The task: among 12 crystals that contain cadmium, find one with a formation energy of -0.4330 eV/atom, give or take 0.0300 eV/atom. Each candidate is calculated separately with PBEsol, using Quantum ESPRESSO 7.5.

From earlier calculations we already know the volume per atom of every candidate:

| candidate | structure | volume per atom (Å³) |
|---|---|---|
| Zn3CdHgSe5 | Imm2 | 24.657 |
| Cd2TeSe | P-4m2 | 31.213 |
| CdPbSe2 | P3m1 | 32.775 |
| Cd3Se2S | P3m1 | 27.071 |
| MgZnCd2Hg2O6 | Cm | 15.015 |
| ZnCdO2 | P-4m2 | 13.822 |
| Zn2Cd4Te5Se | Pmm2 | 31.084 |
| Cd2TeSe | P3m1 | 31.233 |
| MgCd3Te2Se2 | Pm | 30.860 |
| MgSc4CdSe8 | F-43m | 24.635 |
| TiCd | P4/nmm | 18.131 |
| Cd5Te4Se | R3m | 33.099 |

This trend holds for crystals that contain cadmium in earlier results: a larger volume per atom mostly comes with a higher formation energy. It helps us decide which candidate to try.

First up is MgCd3Te2Se2, with a result of -0.5697 eV/atom.

Being below the target, the result points to a larger volume per atom. For Cd5Te4Se (volume per atom 33.099 Å³), the calculation gave -0.3944 eV/atom.

Using a linear estimate through the last two points, we aim for a volume per atom of about 32.606 Å³. That leads us to CdPbSe2, with 32.775 Å³, and the result is -0.3957 eV/atom.

Too high a result points to a smaller volume per atom, and Cd2TeSe (P3m1), at 31.233 Å³, is calculated next, yielding -0.4424 eV/atom.

The result is close enough, so the search can stop here with this crystal.